Task: find which of 9 crystals of space group I4/m has a maximum zone-centre phonon frequency without LO shift of 299 cm⁻¹, within 20 cm⁻¹. The maximum zone-centre phonon frequency without LO shift is calculated for one candidate at a time with PBE in VASP.

The table lists the bulk modulus for each candidate, taken from earlier calculations.

| candidate | bulk modulus (GPa) |
|---|---|
| Mg4ZnO5 | 154.71 |
| YSc4N5 | 186.60 |
| Tl2Te5 | 10.34 |
| YIn4N5 | 155.22 |
| Sc4InN5 | 189.76 |
| YAl4N5 | 207.26 |
| Mg4ZnS5 | 76.58 |
| Mg4ZnSe5 | 62.69 |
| Ba2CaWO6 | 111.23 |

For crystals of space group I4/m, the maximum zone-centre phonon frequency without LO shift is mostly higher where the bulk modulus is higher, according to earlier results. The next candidate is chosen on this basis.

The first candidate is Ba2CaWO6, with a maximum zone-centre phonon frequency without LO shift of 788 cm⁻¹. To lower the result, Mg4ZnSe5 is tried, with a lower bulk modulus of 62.69 GPa. It gives 223 cm⁻¹. A straight line through the last two results puts the target at a bulk modulus of about 69.22 GPa. Of the remaining candidates, Mg4ZnS5 comes nearest (76.58 GPa) and gives 286 cm⁻¹. The crystal therefore meets the target 299 cm⁻¹, which completes the search.